## Finding a crystal with a chosen maximum zone-centre phonon frequency without LO shift among crystals that contain gallium

Which of 13 crystals that contain gallium has a maximum zone-centre phonon frequency without LO shift of 323.1 cm⁻¹, within 20.0 cm⁻¹? To find out, I calculated the maximum zone-centre phonon frequency without LO shift with PET-OMAD-S in UPET 0.3.1 for one candidate after another. For reference, this table shows the bulk modulus of each candidate from earlier calculations.

```
candidate      structure  bulk modulus (GPa)
Sc3GaInN5            R3m               195.9
AlGa2SbAs2          Imm2                58.1
AlGa4N5              R3m               183.2
Sc3GaIn2N6          C2/m               192.4
Ga3In5N8             P-4               146.8
ScAl2GaN4           R-3m               232.4
Sc3Al2GaN6            Cm               159.2
Li6GaCu            P-6m2                24.4
GaB2SbAs2           P3m1                90.7
GaP             P4_2/mnm                73.5
GaAgSe2            I-42d                56.8
LiGaGe      half-Heusler                53.2
Mg6GaSb            P-6m2                40.7
```

I chose candidates using a trend from earlier results for crystals that contain gallium. Within this group, a higher bulk modulus is mostly accompanied by a higher maximum zone-centre phonon frequency without LO shift.

First I calculated AlGa2SbAs2 and got 348.5 cm⁻¹.

Too high. I picked LiGaGe next, with a lower bulk modulus of 53.2 GPa, and obtained 312.4 cm⁻¹.

The value is close enough to 323.1 cm⁻¹, so this crystal is the one I wanted, found after two runs.